Locating a target effective electron mass among crystals that contain yttrium

An effective electron mass of 1.3 mₑ, to within 0.1 mₑ, is the aim of a search among 9 crystals that contain yttrium. Candidates are calculated one at a time with vdW-DF in SIESTA. Relaxation of the structures had been carried out beforehand with PBEsol.

Values of the band gap, obtained in earlier calculations, are given for each candidate in the following table.

| candidate | structure | band gap (eV) |
|---|---|---|
| Y2Sc3Al2InN8 | Pm | 0.84 |
| LuYO3 | P2/m | 4.33 |
| YVPb2O6 | Amm2 | 2.42 |
| YGa2BN4 | Pm | 1.52 |
| LaLuY2O6 | Pm | 4.14 |
| YNbPb2O6 | Amm2 | 2.98 |
| YAl2Ga5O12 | R3 | 3.22 |
| YScAlInN4 | Pm | 1.11 |
| YSc2InN4 | Pmmm | 0.77 |

The choice is guided by earlier results for crystals that contain yttrium, in which those with a larger band gap mostly have a larger effective electron mass. For Y2Sc3Al2InN8, taken first, the effective electron mass is found to be 0.4 mₑ. This is too low, so a crystal with a larger band gap is taken next: LaLuY2O6, with 4.14 eV. It gives 1.3 mₑ. The target value of 1.3 mₑ is reached with this crystal, after two runs in total.